**Setting the volume per atom of ZnCdSnO4 (Pmma) through adjustment of the strain along [001] under uniaxial stress**

This section determines, by SevenNet-l3i5 calculations in SevenNet, the strain along [001] under uniaxial stress that brings the volume per atom of ZnCdSnO4 (Pmma) to 13.57 Å³ with a tolerance of 0.01 Å³. Calculations can be run only at the following settings: -1.5, 0, +1.5 and +3 %.

At 0 %, the starting point, the result is 13.45 Å³. The value so far is too low. Since stretching a crystal usually gives it more volume, the next setting lies on the side this indicates, and +1.5 % gives 13.51 Å³. Fitting a straight line to the last two results puts the target at roughly +3.0 %. The closest setting that can be used is +3 %, and it gives 13.57 Å³. This falls within tolerance, so the search is complete after three runs.